**Density of CePd2Si2 (I4/mmm) as a function of biaxial strain in the (001) plane**

Calculations with PBEsol in the unnamed plane-wave code are used to find the biaxial strain in the (001) plane at which CePd2Si2 (I4/mmm) attains a density of 8.058 g/cm³, to within 0.010 g/cm³. Runs can be carried out at -2.4, -1.6, -0.8 and 0 %, and at no other setting.

A first calculation at 0 % yields 7.965 g/cm³. Physical reasoning fixes the next step. The present value is too low, and stretching a crystal usually lowers its density, so the search continues with -1.6 %, giving 8.088 g/cm³.

Since the results at -1.6 % and 0 % bracket the target, -0.8 % is chosen next. The run gives 8.025 g/cm³. No setting in the available range achieves the target of 8.058 g/cm³ within the tolerance. The results for -1.6 % and -0.8 %, which are neighbours, lie on either side of it. The nearer of the two is -1.6 %, at 8.088 g/cm³, and a straight line through both results crosses the target at approximately -1.22 %.